# Crystals of three elements: screening by maximum zone-centre phonon frequency without LO shift

For 11 crystals of three elements, the question is which one has a maximum zone-centre phonon frequency without LO shift of 753.51 cm⁻¹ within 20.00 cm⁻¹. Runs use MACE-MPA-0+D3(BJ) with MACE 0.3.16, one crystal at a time.

Earlier calculations provide the mean nearest-neighbour distance for all candidates, as shown here.

```
candidate  structure  mean nearest-neighbour distance (Å)
Li3SbO4        P-43m                                2.010
HgSiO3          C2/m                                1.768
LiAgS           Cmcm                                2.427
GaInS2           R3m                                2.449
VCu3S4         P-43m                                2.245
Zn3Te2S       Cmc2_1                                2.440
La2Si2O7      P2_1/m                                1.765
GeSnP2           R3m                                2.398
Zr3HfO8           P1                                2.095
NaNbO3           R3c                                2.004
CaZn2P2        P-3m1                                2.514
```

Within crystals of three elements, earlier data link a larger mean nearest-neighbour distance with a lower maximum zone-centre phonon frequency without LO shift in most cases. This guides the choice, and the rule is not applied beyond crystals of three elements. The first candidate is La2Si2O7, with a maximum zone-centre phonon frequency without LO shift of 999.58 cm⁻¹. The result exceeds the target. Next is Li3SbO4, whose mean nearest-neighbour distance is larger at 2.010 Å, and it gives 765.56 cm⁻¹. This matches the target of 753.51 cm⁻¹ within the tolerance, so the crystal is the one looked for.